The goal is a mean nearest-neighbour distance of 1.415 Å for CaBHO3 (P2_1/c), give or take 0.001 Å. The question is what biaxial strain in the (001) plane gets there. We use MACE-MPA-0 calculations in MACE 0.3.16 to find out. Runs were possible at a fixed set of settings only. These were -2, -1, 0, +1 and +2 %.

The search begins at 0 %, with a result of 1.418 Å.

The search tries -2 % next and gets 1.412 Å. The reason for this choice is simple. The value was too high, and stretching a crystal usually moves its atoms apart.

Draw a straight line through the last two points. It reaches the target near -1.0 %. At -1 %, the nearest option, the result is 1.415 Å.

That is within the tolerance, and the search ends.